The biaxial strain in the (100) plane giving a maximum zone-centre phonon frequency without LO shift of 327.6 cm⁻¹ ± 0.5 cm⁻¹ for GaInAsP (Pmm2) is sought. Runs are made with PET-MAD-S 1.6+D3(BJ) in UPET. Calculations can be carried out at -1, -0.5, 0, +0.5 and +1 % and at no other settings.

The search begins at 0 %, which gives 325.0 cm⁻¹. Result too low. A second setting, +1 %, is tested to fix the direction. It gives 320.1 cm⁻¹. A straight line through the last two runs reaches the target at about −0.53 %. The nearest available setting, −0.5 %, gives 327.6 cm⁻¹. This falls within the tolerance, so no further settings were tried.